Here we look for a crystal among 9 films that contain sodium with an electron affinity of 2.86 eV, within 0.08 eV, calculating the electron affinity with LDA in CP2K 2026.2 candidate by candidate.

Earlier calculations already give the mean nearest-neighbour distance for every candidate, as listed here.

```
candidate,crystal structure,film,mean nearest-neighbour distance (Å)
NaAsClF5(001),–,"8 Å, Cl at the surface",1.866
NaNO2(010),Imm2,10.8 Å,1.525
NaBiS2(11-20),R-3m,6.1 Å,2.741
Na2Se(110),antifluorite,9.7 Å,2.826
NaSbO2(001),C2/c,8.7 Å,2.053
Na3Bi(10-10),P6_3/mmc,4.7 Å,2.853
NaMgSb(001),P4/nmm,7.6 Å,3.042
NaAsF6(001),–,"8 Å, F at the surface",1.797
NaAsBrF5(001),–,"8 Å, Br at the surface",1.889
```

The choice here is guided by earlier results for films that contain sodium, where a larger mean nearest-neighbour distance has mostly come with a smaller electron affinity.

1. The search starts with NaBiS2(11-20), which gives 4.31 eV.
2. Too high. Moving to a larger mean nearest-neighbour distance, the next choice is NaMgSb(001) (3.042 Å), which yields 2.20 eV.
3. A linear estimate from the last two results points to a mean nearest-neighbour distance of about 2.948 Å. Na3Bi(10-10), at 2.853 Å, is the nearest of those left, and its result is 2.65 eV.
4. The last two results, joined by a straight line, suggest a mean nearest-neighbour distance of about 2.765 Å. Next is therefore Na2Se(110), at 2.826 Å, the nearest remaining candidate, giving 2.87 eV.

This crystal is within the tolerance, and the search is complete.